The question is which thickness of a film with (11-20) faces brings the electron affinity of Cd2TeSe (P3m1) to 3.200 eV, within 0.030 eV. Runs with HSEsol in VASP 6.6.1 are used to find it. The crystal structures had been relaxed with LDA before these calculations. Runs could be carried out at 4.4, 6.6, 8.8 and 11 Å and at no other setting.

Starting at 6.6 Å, the calculation returns 3.586 eV.

The result lies above the target. To find the direction, a second run follows at 11 Å, giving 3.884 eV.

The change led away from the target. Reversing direction, the next run is at 4.4 Å. It gives 3.204 eV.

This result lies within the tolerance, so the search ends here.